Among 13 crystals that contain phosphorus, I'm looking for one whose effective electron mass comes to 0.108 mₑ, within 0.010 mₑ. Method: LDA in the unnamed plane-wave code, one candidate per run. The table lists the band gap of each candidate, known from previous calculations.

| candidate | structure | band gap (eV) |
|---|---|---|
| ZrPI | P3m1 | 1.276 |
| Ga3InSbP3 | R3m | 0.303 |
| ZrPCl | P3m1 | 1.560 |
| PdAsP | Cc | 0.465 |
| Al5As2P3 | R3m | 1.218 |
| Al5As3P2 | R3m | 1.236 |
| AlB3P4 | P-6m2 | 0.451 |
| Al2GaP3 | P3m1 | 1.384 |
| Al6Sb3As2P | P3m1 | 0.398 |
| Ga2BP3 | Cc | 0.949 |
| B4PN3 | Cm | 0.993 |
| BiPS4 | I-4 | 0.804 |
| AlB3P4 | P-43m | 0.800 |

Earlier results for crystals that contain phosphorus show that those with a larger band gap mostly have a larger effective electron mass as well. That guides which candidate to try.

Starting with AlB3P4 (P-43m), the calculated effective electron mass is 0.333 mₑ.

The result is above the target, so the next candidate should have a smaller band gap. Al6Sb3As2P has 0.398 eV and comes out at 0.361 mₑ.

With Al6Sb3As2P, the result moved off target despite its band gap. The search goes on. I need a lower value, so I go to a crystal with a smaller band gap. For Ga3InSbP3, with 0.303 eV, I get 0.101 mₑ.

That matches the target of 0.108 mₑ, and the search is done after three runs.